The question was which of 9 crystals that contain silver had a mean nearest-neighbour distance of 2.4445 Å, within 0.0500 Å. The mean nearest-neighbour distance was calculated for one candidate at a time with rev-vdW-DF2 in VASP. Each candidate's mean atomic mass had been known before the search and is given here.

| candidate | structure | mean atomic mass (u) |
|---|---|---|
| AgBiSCl2 | Cmcm | 83.96 |
| AgNO2 | Imm2 | 38.47 |
| MgAg2F12 | P-4m2 | 31.20 |
| VAgP2Se6 | C2 | 69.46 |
| LiAgReI6 | R3 | 118.05 |
| AgBiTeCl2 | Cmcm | 103.07 |
| AlAgSb2Se5 | P3m1 | 85.91 |
| MgGaAgPt | F-43m | 99.24 |
| AgC12 | P6/mmm | 19.38 |

Among crystals that contain silver, a higher mean atomic mass had mostly gone with a larger mean nearest-neighbour distance in earlier results. The choice was guided by this. For the first candidate, AlAgSb2Se5, the result was 2.7374 Å. A candidate with a lower mean atomic mass was needed because the result was too high. VAgP2Se6, with 69.46 u, gave 2.3268 Å. A straight line through the last two results put the target at a mean atomic mass of about 74.18 u. Of the remaining candidates, AgBiSCl2 came nearest, at 83.96 u, and it gave 2.6537 Å. After three runs, the search ended without a match. The results so far and the rule that guided the search placed the mean atomic mass of the wanted crystal between 69.46 u and 83.96 u, but none of the untried candidates fell in that range. The closest result was that of VAgP2Se6, at 2.3268 Å.